The aim is to find the biaxial strain in the (0001) plane at which the volume per atom of Zr3Si3N8 (R3) reaches 11.85 Å³, within 0.04 Å³. This is determined from PBEsol calculations in Quantum ESPRESSO. No runs can be made at settings other than -2.4, -1.2, 0, +1.2 and +2.4 %.

The initial run is at 0 %. It gives 11.65 Å³. So far the result is too low. It is known that stretching a crystal usually gives it more volume. This points to +1.2 % as the next setting, and it gives 11.86 Å³. The value falls inside the tolerance, which ends the search. From interpolation between the calculated points, 11.85 Å³ corresponds to roughly +1.14 %.